The question addressed here is at which biaxial strain in the (0001) plane the mean nearest-neighbour distance of Zr3Te2S (R32) reaches 2.8272 Å, within 0.0007 Å, and it is answered by PET-OMat-S calculations in UPET. Calculations are available only at -0.8, 0, +0.8 and +1.6 %, so the answer can be given only in terms of these settings.

The search begins at +0.8 %, where the calculation yields 2.8224 Å. It is established that stretching a crystal usually moves its atoms apart. As the value found up to this point is too low, the search continued at +1.6 %, where the calculation gave 2.8271 Å. The result is thus within the tolerance, which concludes the search after two runs.